### Biaxial strain in the (0001) plane required for a given volume per atom of Si3Ge6SnPb2 (P31m)

This section determines the biaxial strain in the (0001) plane required for Si3Ge6SnPb2 (P31m) to reach a volume per atom of 25.07 Å³ within 0.05 Å³. All runs were performed in the unnamed plane-wave code at the r2SCAN level. Runs can be carried out at -2.4, -1.6, -0.8 and 0 % and at no other settings.

An initial calculation at 0 % resulted in 25.77 Å³.

It is known that stretching a crystal usually gives it more volume. Because the current value is too high, -0.8 % was chosen next, and it yielded 25.42 Å³.

From a straight line through the last two points, the target is expected at approximately -1.60 %, so the nearest available setting, -1.6 %, was used next, giving 25.08 Å³.

This lies within the tolerance, and the search was completed.